In this exercise we look for the pressure at which ZnCdSe2 (P3m1) has a volume per atom of 23.117 Å³, within 0.100 Å³. The calculations are done with PBEsol in VASP 6.6.1. Only the settings 0, 2, 4 and 6 GPa are open to calculation, so the search proceeds over this list alone.

At 2 GPa, the starting point, the result is 24.418 Å³. So far the value is too high. Since pressure lowers the volume per atom, the next setting should lie on the side that corrects this, and we therefore try 4 GPa, which gives 23.724 Å³. If the last two results are joined by a straight line, the target falls at about 5.7 GPa. We calculate at 6 GPa, the available setting nearest to it, and get 23.122 Å³. The result lies within the tolerance, and the search for 23.117 Å³ is complete after three runs.